# LiOsO3 (R-3c): strain normal to the plane against biaxial strain in the (0001) plane

We look for the biaxial strain in the (0001) plane at which LiOsO3 (R-3c) has a strain normal to the plane of -3.5 %. A deviation of up to 0.4 % is accepted. Each run is an r2SCAN calculation with VASP 6.6.1. The list of possible settings is fixed: -3, -1.5, +1.5 and +3 %. Runs at other settings are not possible.

At +1.5 %, the first calculation gives -1.8 %.

So far the result is too high. From physics, a crystal that is stretched in a plane usually gets thinner across it. The next setting is chosen on the side this points to. +3 % gives -3.4 %. That is within the tolerance of the target. The search ends here.